Target work function within a set of films that contain germanium

We look for a crystal among 11 films that contain germanium with a work function of 3.949 eV, to within 0.030 eV. Each run covers one candidate, with r2SCAN in the unnamed code. Earlier calculations have already provided the mean nearest-neighbour distance of every candidate:

```
candidate        crystal structure                     film  mean nearest-neighbour distance (Å)
W2Si3Ge(010)                  Amm2                    6.9 Å                                 2.52
TiTaSi3Ge(110)                   –   8 Å, Ge at the surface                                 2.51
MoSiGe(110)                   I4mm                    4.6 Å                                 2.51
Cu3Ge(0001)               P6_3/mmc                   12.5 Å                                 2.56
Si2GeSnC2(100)                Imm2                    7.8 Å                                 2.01
TiPtGe(110)           half-Heusler                    8.4 Å                                 2.51
YGe3(001)                     Cmcm                    9.7 Å                                 2.60
Ti2NiIrGe2(100)             Pmn2_1                    3.9 Å                                 2.43
TiVGe4(110)                   F222                    6.4 Å                                 2.51
Ge4Sn3Pb(100)                    –  11 Å, Pb at the surface                                 2.70
V2Ru3Ge2(11-20)                R3m                    8.3 Å                                 2.44
```

In earlier results for films that contain germanium, the work function is mostly smaller where the mean nearest-neighbour distance is larger. This is used to pick candidates.

1. We start with W2Si3Ge(010). Its work function comes out as 4.326 eV.
2. This is too high, so next is a crystal with a larger mean nearest-neighbour distance: Ge4Sn3Pb(100), with 2.70 Å. It gives 3.962 eV.

This is the crystal that was looked for, and the search ends.